# Tuning the minimum direct gap of GaIn5P6 (P3m1) by changing the biaxial strain in the (0001) plane

We searched for the biaxial strain in the (0001) plane at which GaIn5P6 (P3m1) had a minimum direct gap of 0.313 eV, allowing a deviation of 0.010 eV. All runs used PBEsol in Quantum ESPRESSO. We restricted ourselves to -2, -1, 0, +1 and +2 %, because no calculations could be carried out at any other setting.

We began with a run at 0 %, which gave 0.430 eV. The result was too high. With only one point we could not know which way to go, so a second run at −2 % followed. It gave 0.520 eV. A linear estimate from the last two runs put the target near +2.6 %. We used +2 %, the closest setting we could take, and obtained 0.310 eV. Since this was close enough to the target of 0.313 eV, no further runs were needed.